Objective: the biaxial strain in the (100) plane at which HfSnSe2S2 (P2/m) has a mean nearest-neighbour distance of 2.6143 Å, to within 0.0020 Å. Method: PET-OMat-S+D3(BJ) as implemented in UPET. Calculations are available only at the following settings: -1.5, 0, +1.5 and +3 %.

The search starts at +3 %, giving 2.6238 Å. It is known that stretching a crystal usually moves its atoms apart. As the value so far is too high, the search moves to 0 %, which gives 2.6042 Å.

From a straight line through the last two runs, the target lies at about +1.5 %. The run at +1.5 %, the closest available setting, gives 2.6143 Å. The target of 2.6143 Å is thus reached within tolerance after three runs.